For FeNi2Pt (Pmmm), the biaxial strain in the (001) plane is sought at which its Fermi velocity comes to 2.79 ×10⁵ m/s, within 0.01 ×10⁵ m/s, by means of PBEsol calculations performed with GPAW 26.7.0. Calculations are available only at -0.8, 0, +0.8 and +1.6 %, so the answer can be given only in terms of these settings.

A first calculation at +0.8 % gives a value of 2.61 ×10⁵ m/s.
This value is below the target, and to find out which way to proceed a second run is made at +1.6 %, which gives 2.54 ×10⁵ m/s.
Drawing a straight line through the two most recent runs places the target at roughly −1.26 %, so the next run is made at the nearest available setting, −0.8 %, and gives 2.79 ×10⁵ m/s.
This falls within the tolerance around the target of 2.79 ×10⁵ m/s, so the search closes after three runs.